To find which of 11 zinc-doped crystals that contain oxygen reaches a change in volume per atom of 1.89 % within 0.20 %, we ran PBE calculations in VASP 6.6.1, one candidate at a time.

From earlier calculations we had the following values of distance to the site's neighbours for the candidates.

| candidate | crystal structure | defect | mean distance to neighbours (Å) |
|---|---|---|---|
| VAlO4 | P6_3mc | Zn-doped, cell of 36 atoms | 1.93 |
| ScBO3 | R-3c | Zn-doped, cell of 40 atoms | 1.83 |
| NaLiN2O6 | R-3 | Zn-doped, cell of 40 atoms | 2.15 |
| TaAlO4 | I4_1md | Zn-doped, cell of 36 atoms | 2.10 |
| InOF | Fddd | Zn-doped, cell of 24 atoms | 2.11 |
| ScFeBi2O6 | R3 | Zn-doped, cell of 30 atoms | 2.28 |
| CsAlO2 | Fd-3m | Zn-doped, cell of 32 atoms | 1.95 |
| ScAlO3 | R32 | Zn-doped, cell of 40 atoms | 2.13 |
| CaSc2SnO6 | R3 | Zn-doped, cell of 40 atoms | 2.17 |
| Cu2S3O12 | R-3 | Zn-doped, cell of 34 atoms | 2.10 |
| InCoO3 | P6_3/mmc | Zn-doped, cell of 30 atoms | 2.07 |

The choice followed earlier results for zinc-doped crystals that contain oxygen, in which a larger distance to the site's neighbours was mostly accompanied by a smaller change in volume per atom. For Zn-doped NaLiN2O6, the first candidate, the result was 0.11 %. This was too low, so a crystal with a smaller distance to the site's neighbours came next: Zn-doped InCoO3, whose distance to the site's neighbours is 2.07 Å. It gave 1.47 %. The value was below the target. We moved to a smaller distance to the site's neighbours and took Zn-doped CsAlO2 (1.95 Å), which gave 1.93 %. This crystal met 1.89 %, which ended the search after three runs.